## Target uniaxial stress of Sr2SnS4 (Ama2) by varying the strain along [100] under uniaxial stress

At which strain along [100] under uniaxial stress does the uniaxial stress of Sr2SnS4 (Ama2) reach 0.8 GPa, within 0.1 GPa? Calculations with PBEsol in VASP answer this. The possible settings are -2, -1, +1 and +2 %, and no others.

At +1 %, the starting value is 0.4 GPa.

The value so far is too low. Since more stretching needs more tensile stress, the next setting is +2 %, which gives 0.7 GPa. That is within tolerance, so no further run is needed. The search took two runs.